**Finding the pressure that gives Rb2S (antifluorite) a desired minimum direct gap**

At which pressure does the minimum direct gap of Rb2S (antifluorite) come to 2.76 eV, within a tolerance of 0.02 eV? To answer this, a series of PBEsol calculations was run in Quantum ESPRESSO. Calculations are available only at 0, 1, 2 and 3 GPa, so the answer can be given only in terms of these settings.

The first run, at 1 GPa, gives 2.60 eV. With the value too low and only one point available, it is unclear which way the setting should move, so a further run is made at 0 GPa, where the result is 2.43 eV.

A straight line through the last two runs reaches the target at about 1.9 GPa. The nearest available setting is 2 GPa, which gives 2.76 eV. This lies within the tolerance of the target, and the search therefore ends here.